### Looking through sheets that contain selenium for the right electron affinity

Among 13 sheets that contain selenium, we are looking for an electron affinity of 5.64 eV, within 0.07 eV, calculating one candidate after another with LDA in GPAW. Before these calculations, we relaxed all structures with PBE+D3(BJ). Here is the band gap of every candidate, as found in earlier calculations.

```
candidate                    form  band gap (eV)
Sb4Te5Se                 2 layers          0.390
Sb4Se3S3                 3 layers          0.218
Hf3Se2S4             single layer          0.595
Bi4Se5S                  2 layers          0.404
ZrHf2Se3S3               3 layers          0.396
SbAsTe2Se                2 layers          0.483
Zr2Hf2Se3S5              2 layers          0.370
BiSbTeSe2    parallel, Se over Te          0.470
WMoSe4               single layer          1.497
BiSb5Te6Se3              2 layers          0.410
Zr2Se3S                  2 layers          0.164
P2Se3                single layer          1.857
ZnSe                     2 layers          1.810
```

In earlier results for sheets that contain selenium, those with a larger band gap have tended to show a smaller electron affinity, and we use that to choose the next candidate.

We began with P2Se3, whose electron affinity comes out at 3.50 eV. The value is too low, so we went for Sb4Se3S3, which has a smaller band gap of 0.218 eV. It gives 5.09 eV. The result is below the target, so the next pick has a smaller band gap. That is Zr2Se3S, with 0.164 eV, and it gives 5.65 eV. With that, we have found the crystal we wanted, and no further candidates need checking.